The question addressed here is which of 12 crystals that contain carbon has an effective electron mass of 1.19 mₑ, within 0.04 mₑ. The effective electron mass is calculated for one candidate at a time with PBE in CP2K. The band gaps of the candidates are known from previous calculations and are given below.

| candidate | structure | band gap (eV) |
|---|---|---|
| Sn2PbC3 | P3m1 | 0.4 |
| Mg2SiCO6 | R32 | 4.2 |
| SnC3O8 | C2 | 2.4 |
| MgGeC2N4 | C2/m | 1.0 |
| NaLi3C2O6 | C2/m | 4.0 |
| NaLuC4 | Cm | 2.4 |
| TiSiC2 | R3m | 1.3 |
| TiC2O6 | C222 | 2.7 |
| TaBC2 | P6_3mc | 0.3 |
| HfSi4C5 | I-4 | 1.9 |
| SiGe2Pb3C6 | P31m | 0.7 |
| ZrC | R3m | 0.6 |

The choice of candidates rests on earlier findings for crystals that contain carbon, according to which their band gaps and effective electron masses mostly increase together.

1. The first candidate is TaBC2, and its effective electron mass comes out at 0.10 mₑ.
2. This result is too low, so a crystal with a larger band gap is taken next: TiC2O6, whose band gap is 2.7 eV. It gives 1.94 mₑ.
3. The last two results, taken along a straight line, suggest a band gap near 1.7 eV. Among those not yet calculated, HfSi4C5 comes closest at 1.9 eV. Its result is 1.20 mₑ.

This crystal is therefore the one sought, and the search concludes.